We searched 13 crystals that contain boron for a minimum direct gap of 1.838 eV within 0.100 eV, calculating one candidate at a time with HSE06 in PySCF 2.15.1. Relaxation of the structures was done earlier with r2SCAN. Known values of the mean atomic mass for the candidates:

| candidate | structure | mean atomic mass (u) |
|---|---|---|
| InB3As4 | P-43m | 56 |
| BP | wurtzite | 21 |
| AlGa2BN4 | Pm | 29 |
| B2SbAs | R3m | 55 |
| YGa2BN4 | P3m1 | 37 |
| In3BAs2P2 | Pmm2 | 71 |
| In3BN4 | P3m1 | 51 |
| ScGa2BN4 | P3m1 | 31 |
| AlIn2BN4 | Pm | 40 |
| BN | zinc blende | 12 |
| B2AsP | R3m | 32 |
| Sc2AlBN4 | Pm | 23 |
| B2AsN | P-4m2 | 28 |

Earlier results for crystals that contain boron show that those with a higher mean atomic mass mostly have a smaller minimum direct gap, which guides the choice.

We start with ScGa2BN4, which gives 3.633 eV.

Above the target, hence AlIn2BN4 next, whose mean atomic mass of 40 u is higher. Result: 1.983 eV.

Too high. Next is B2SbAs, with the higher mean atomic mass of 55 u, giving 1.888 eV.

That is within tolerance. This crystal is the one looked for, and the search ends.